Goal: which of 9 crystals that contain copper has a band gap of 1.1 eV, within 0.1 eV? Band gap calculated one candidate at a time, with PBEsol0 in PySCF 2.15.1. Crystal structures: relaxed with PBEsol first. The values here were calculated on those.

Known mean atomic mass for each candidate:

```
candidate  structure  mean atomic mass (u)
ScGaCu2O4      P-3m1                 38.22
TaCu3S4        P-43m                 62.48
CuScO2      P6_3/mmc                 35.12
KCuTe       P6_3/mmc                 76.75
InCuTe2        I-42d                108.39
CuCSN         P6_3mc                 30.41
TaCu3Se4       P-43m                 85.93
K2CuP           Cmcm                 43.18
TaCu3Te4       P-43m                110.25
```

Earlier results on crystals that contain copper: as the mean atomic mass rises, the band gap mostly falls. A higher mean atomic mass usually means a smaller band gap. This guides which candidate to try.

First candidate: CuCSN. Band gap: 3.6 eV. Over target, so higher mean atomic mass next. Candidate InCuTe2, mean atomic mass 108.39 u. Result: 1.1 eV. This is the crystal we were looking for. The search ends.